Finding a crystal with a given minimum direct gap among crystals that contain chlorine

LDA calculations in Quantum ESPRESSO are run on 12 crystals that contain chlorine, one at a time, until one shows a minimum direct gap of 3.7 eV within 0.1 eV. The crystal structures had been relaxed with PBE+D3(BJ) before these calculations. Known values of mean atomic mass for all candidates:

```
candidate	structure	mean atomic mass (u)
SnNCl	P3m1	56.1
AlCuBr2Cl2	Cm	53.5
HfTi3N4Cl4	Cmm2	43.3
ScCuBr2Cl2	Cm	56.5
SrHCl	P4/nmm	41.4
HfTiCl8	P2	51.0
GaCuBr2Cl2	Cm	60.7
ScNbCl8	P2	42.1
ScTaCl8	P2	51.0
CaMgCl4	P2/m	34.4
LaNbN2Cl2	R3m	55.1
Li2CuBr2Cl	P3m1	45.4
```

Among crystals that contain chlorine, a higher mean atomic mass has mostly gone with a smaller minimum direct gap in earlier results, and the search uses this.

The first calculation, for GaCuBr2Cl2, gives a minimum direct gap of 0.6 eV.

Since the value falls short of the target, we pick ScNbCl8, with a lower mean atomic mass of 42.1 u. Its result is 1.6 eV.

To raise the value, the next choice has a lower mean atomic mass: CaMgCl4, with 34.4 u, giving 4.6 eV.

The value is too high. Moving to a higher mean atomic mass, we take SrHCl, whose mean atomic mass is 41.4 u, and obtain 3.7 eV.

This is the crystal the search was looking for. It took four runs.